The question was at which biaxial strain in its plane the band gap of Hf3TeSe5 (single layer) reached 0.48 eV, within 0.02 eV. We answered it with PBE calculations in VASP. We could run the calculations at -2.4, 0, +1.2 and +2.4 % and at no other settings.

The search began at -2.4 %, which gave 0.00 eV. The first run sat at the edge of the available settings, and its value came out too low. That left one side to search. +1.2 % came next and gave 0.34 eV. The linear estimate from the last two runs was about +2.7 %. The nearest setting we could use was +2.4 %. There the value was 0.48 eV. That met the tolerance. The search was over after three runs.